The search covers 10 crystals of four elements. For each candidate, VASP calculates the formation energy with LDA. The target is −1.290 eV/atom, with a tolerance of 0.090 eV/atom. The following table lists the mean nearest-neighbour distance of each candidate. These values come from earlier calculations.

\begin{tabular}{lrr}
\hline
candidate & structure & mean nearest-neighbour distance (Å) \\
\hline
HfTi2N2O & I4mm & 2.08 \\
SrNbPS6 & P312 & 2.33 \\
In8CoCuPd2 & I4/mmm & 2.64 \\
Zr3Co3Si2Ge & P-6 & 2.49 \\
Ti2SnPb3O9 & Pmm2 & 2.02 \\
Li3Ni2SbO6 & C2/m & 2.02 \\
VNiSi2Ge2 & F222 & 2.59 \\
AgAu3PtIr & P4mm & 2.74 \\
Ba2TaRuO6 & P4/mmm & 2.14 \\
Ga2In2Te3Se & Fmm2 & 2.71 \\
\hline
\end{tabular}

Earlier results for crystals of four elements show that those with a larger mean nearest-neighbour distance mostly have a higher formation energy. This guides the choice of candidates.

VNiSi2Ge2 is calculated first. It gives −0.053 eV/atom.

The result lies above the target. The search moves to a smaller mean nearest-neighbour distance. The next candidate is SrNbPS6, with 2.33 Å. It yields −0.898 eV/atom.

A straight line through the last two results puts the target at a mean nearest-neighbour distance of about 2.21 Å. Among the remaining candidates, Ba2TaRuO6 comes nearest, at 2.14 Å. It gives −2.838 eV/atom.

Search outcome: no match. The wanted crystal should have a mean nearest-neighbour distance between 2.14 Å and 2.33 Å, according to the results and the rule that guided the search. The remaining candidates all lie outside this range. Of the crystals computed, SrNbPS6 came closest, with −0.898 eV/atom.